# Screening crystals of four elements for a set value of Sommerfeld coefficient

Which of 14 crystals of four elements has a Sommerfeld coefficient of 33.90 mJ/(K²·mol of atoms), within 0.20 mJ/(K²·mol of atoms)? The Sommerfeld coefficient is calculated with PBEsol+DMFT in w2dynamics, one candidate at a time. Relaxation of the structures was done separately, with PBEsol, before the present calculations. DMFT describes the paramagnet at 600 K. Earlier calculations give the quasiparticle mass enhancement for every candidate. The values are as follows.

\begin{tabular}{lrr}
\hline
candidate & structure & mass enhancement \\
\hline
Zr2HfNbS8 & C222 & 1.1 \\
RuWMoO8 & Cm & 1.2 \\
TaAlCoRu & P4mm & 1.3 \\
HfTi3CN3 & Pm-3m & 1.1 \\
GaCoCuRu & P4mm & 1.7 \\
AlCoNiIr & Pmmm & 1.8 \\
GdYCuO4 & Cmcm & 2.0 \\
Fe6SiGeSn & P-6 & 3.9 \\
Ti2NbCo4Ag & P2/m & 1.5 \\
CdCo6Cu2Si3 & Cmmm & 1.5 \\
TiTaNbN3 & Amm2 & 1.1 \\
Al4Co3Ni2Ru3 & P2/m & 1.5 \\
CdCo6Hg2Si3 & Cmmm & 1.5 \\
CaCoNiGe2 & I-4m2 & 1.4 \\
\hline
\end{tabular}

The choice is guided by earlier results for crystals of four elements. In these, a larger quasiparticle mass enhancement mostly accompanies a larger Sommerfeld coefficient. The first candidate is CaCoNiGe2. Its Sommerfeld coefficient comes out as 2.94 mJ/(K²·mol of atoms). To raise the value, a candidate with a larger quasiparticle mass enhancement is taken: Fe6SiGeSn, at 3.9. The result is 34.02 mJ/(K²·mol of atoms). The search is complete. This crystal is the one that was looked for.